At what share of As replaced by Sb does the bulk modulus of GaAs (zinc blende) reach 57.45 GPa, within 0.80 GPa? We answer this with PBEsol calculations in the unnamed code. Calculations can only be run at the following settings: 0, 25, 50, 75 and 100 %.

We started at 50 %, which gives 58.86 GPa. Too high, but a single run gives no direction, so we added a run at 100 %. It gives 51.16 GPa. Since 50 % and 100 % bracket the target, the next run is at 75 %, which gives 54.86 GPa. 57.45 GPa falls between the results for 50 % and 75 %, two adjacent settings, but neither result is within the tolerance, so no setting qualifies. The best is 50 %, with 58.86 GPa. A straight line between them meets the target at roughly 59 %.